To find the biaxial strain in the (0001) plane at which NaRhO2 (R-3m) has a mean nearest-neighbour distance of 2.190 Å (within 0.001 Å), I did a series of PBE runs with SIESTA 5.4.2. We can run at 0, +1, +2 and +3 %, but not at anything in between or beyond those.

Starting at 0 %, I obtained 2.173 Å. So far the value had come out too low. As stretching a crystal usually moves its atoms apart, the sensible next step was +2 %, and that run gave 2.190 Å. That falls within the tolerance, so no further runs were needed.